### Searching crystals of space group P6_3mc for a chosen band gap

Here the question is which of 9 crystals of space group P6_3mc reaches a band gap of 2.128 eV, within 0.040 eV. The candidates are calculated with WC in GPAW 26.7.0, one at a time.

We begin with what is already known. Earlier calculations provide the volume per atom for every candidate, and these values are collected here.

| candidate | volume per atom (Å³) |
|---|---|
| CdZnS2 | 21.8 |
| HgPbTe2 | 39.7 |
| SiC | 10.4 |
| LiBeSb | 16.7 |
| CdHgS2 | 25.2 |
| LiZnSb | 19.8 |
| ZnHgS2 | 22.3 |
| LiMgSb | 23.7 |
| MgHgS2 | 24.1 |

Earlier results for crystals of space group P6_3mc show that those with a larger volume per atom mostly have a smaller band gap, and this guides the choice of candidates.

The search starts with LiZnSb, which gives 0.345 eV. Below the target: a smaller volume per atom is needed, and SiC, at 10.4 Å³, gives 2.142 eV. This crystal therefore meets the target, and the search stops after two runs.